Among 10 crystals that contain fluorine, a crystal with a transverse speed of sound of 4.137 km/s, within 0.100 km/s, was sought by calculating the transverse speed of sound of one candidate after another with PBEsol in VASP 6.6.1.

The volume per atom of each candidate is known from earlier calculations and is listed in the following table.

| candidate | structure | volume per atom (Å³) |
|---|---|---|
| CaPbF4 | R-3m | 15.20 |
| ScCN2F | Cmcm | 10.35 |
| Mg3ZnF8 | Immm | 11.10 |
| Li4Cl3F | Pm-3m | 14.54 |
| MnF2 | P4_2/mnm | 12.86 |
| CsAlF4 | I-4m2 | 19.15 |
| Rb2MgF4 | I4/mmm | 16.06 |
| Cs2ClF | P4/mmm | 35.17 |
| Mg4H5F3 | Imm2 | 10.44 |
| KNiF3 | cubic perovskite | 12.80 |

Among crystals that contain fluorine, a larger volume per atom has in earlier results mostly gone with a lower transverse speed of sound, which served as a guide in choosing the next candidate. The first candidate is Li4Cl3F, whose transverse speed of sound comes out as 3.462 km/s. The result lies below the target, and the search moves to a smaller volume per atom. For Mg4H5F3 (10.44 Å³) the calculation yields 4.250 km/s. A straight line through the last two results puts the target at a volume per atom of about 11.03 Å³. Of the remaining candidates, Mg3ZnF8 comes closest with 11.10 Å³, and it gives 3.591 km/s. The search ended without a match. Taken together, the results and the rule that guided the search place the sought crystal at a volume per atom between 10.44 Å³ and 11.10 Å³, yet none of the remaining candidates falls within that interval. The closest value obtained was that of Mg4H5F3, at 4.250 km/s.